Which share of Ba replaced by Sr brings the mean nearest-neighbour distance of BaSnO3 (cubic perovskite) to 2.2071 Å, give or take 0.0020 Å? The answer comes from rigid-ion Morse calculations in LAMMPS 22 Jul 2025. At present, the runs are limited to 0, 33.3, 66.7 and 100 %.

First, at 0 %: 2.2335 Å. A first run at the edge of the range gave a value that was too high. Because settings remain on one side only, 66.7 % is tried next. It gives 2.2080 Å. Since this lies within the tolerance of the target, no further runs are needed.